**GaN (wurtzite): tuning the lattice parameter a through the share of Ga replaced by In**

The task is to find the share of Ga replaced by In that brings the lattice parameter a of GaN (wurtzite) to 3.45 Å, within 0.02 Å. Each run is a calculation with PBEsol in the unnamed plane-wave code. Runs are possible at 0, 12.5, 50, 75 and 100 %, and at no other setting.

At 100 %, the starting point, the value is 3.54 Å. The value from the first run is too high. That run used the outermost setting, so nothing lies further in that direction. We therefore turn to 50 %, and obtain 3.35 Å. A straight line through the last two runs reaches the target at about 76 %. The nearest available setting is 75 %. It gives 3.45 Å. This lies within the tolerance of the target, so the search ends.